**Density of states near the Fermi level of CoPt (WC type) and the thickness of a film with (11-20) faces required for a given value**

Which thickness of a film with (11-20) faces gives CoPt (WC type) a density of states near the Fermi level of 1.362 states/eV per atom, to a tolerance of 0.008 states/eV per atom? Runs with PBEsol in VASP settle the question. Only the settings 5.4, 6.7, 8 and 9.4 Å may be used for the runs.

The initial run is made at 6.7 Å and gives 1.379 states/eV per atom.

The result lies above the target. To learn which way to go, a second calculation is made at 9.4 Å, giving 1.294 states/eV per atom.

The target falls between the results at 6.7 Å and 9.4 Å. The setting 8 Å lies between them, and there the result is 1.360 states/eV per atom.

This falls within the tolerance of the target, so the search ends.